This search looks for a crystal with an estimated Vickers hardness of 12.08 GPa, within 0.30 GPa, among 9 crystals that contain aluminium. The estimated Vickers hardness is calculated with PBEsol in VASP, one candidate at a time.

The table below gives the known bulk modulus of each candidate. The values are taken from earlier calculations.

```
candidate           bulk modulus (GPa)
AlGa3SbAs3 (R3m)                    65
AlInP2 (P3m1)                       76
AlB2N3 (Imm2)                      302
Al4Sb3As (R3m)                      57
AlInP2 (P-4m2)                      76
InAlN2 (Cm)                        165
Al2GaInSb2As2 (Pm)                  57
Al3GaP4 (P-43m)                     86
Al5GaP2N4 (P31m)                   139
```

Earlier results for crystals that contain aluminium show that those with a higher bulk modulus mostly have a higher estimated Vickers hardness. This guides the choice of candidates.

1. The first calculation is for Al3GaP4. The estimated Vickers hardness is 7.16 GPa.
2. The value is too low. InAlN2 is calculated next, because its bulk modulus of 165 GPa is higher. The result is 11.87 GPa.

This crystal is the one that was looked for. The search ends here.